**Finding the strain along [0001] under uniaxial stress that gives LiCrO2 (R-3m) a chosen effective hole mass**

The goal is the strain along [0001] under uniaxial stress at which LiCrO2 (R-3m) has an effective hole mass of 3.451 mₑ, to within 0.008 mₑ. Each run uses r2SCAN in VASP 6.6.1. Calculations can be done for -1.6, -0.8, 0, +0.8 and +1.6 % and for no other setting.

A first calculation at -1.6 % gives 3.416 mₑ. The result is too low, and the first run sat at the edge of the range. So only one direction is left. Running 0 % gives 3.497 mₑ. Assuming a straight line through the last two runs, the target falls at about -0.91 %. The nearest setting, -0.8 %, gives 3.449 mₑ. This meets the target, 3.451 mₑ, within the tolerance. The search took three runs.